## Pressure required for a target lattice parameter a in NaN3 (R-3m)

The target is a lattice parameter a of 3.6227 Å for NaN3 (R-3m), within 0.0200 Å, and the setting to be found is the pressure. All runs use PBEsol in VASP. Calculations can be run only at the following settings: 0, 3, 6 and 9 GPa.

Starting at 9 GPa, the calculation gives 3.2512 Å. The value so far is too low. Since pressure usually shortens the lattice parameters, the next run moves to 3 GPa, which gives 3.4610 Å. A straight line through the last two runs reaches the target at about -1.6 GPa. The nearest available setting is 0 GPa, which gives 3.6365 Å. The value falls within the tolerance of the target, which completes the search in three runs.